**Tuning the density of GaCo (CsCl type) by means of the share of Co replaced by Ir**

The aim here is to find the share of Co replaced by Ir at which GaCo (CsCl type) has a density of 14.74 g/cm³, within 0.30 g/cm³, using MACE-MPA-0 calculations in MACE. Calculations can be carried out only at 0, 25, 50, 75 and 100 %, so any answer is restricted to these settings.

At 50 %, the initial run yields 12.18 g/cm³. The value is below the target. With only one point, the direction is not yet known, so the next run is at 25 %, giving 10.59 g/cm³.

A linear estimate from the last two results puts the target at roughly 90 %, so the next run is at 100 %. It gives 15.30 g/cm³. With the target bracketed by 50 % and 100 %, the search continues at 75 %. The result is 13.73 g/cm³. As the neighbouring settings 75 % and 100 % bracket 14.74 g/cm³ but both miss the tolerance, the search closes without a result. The nearest value is 15.30 g/cm³, obtained at 100 %, and a straight line between the two results meets the target at approximately 91 %.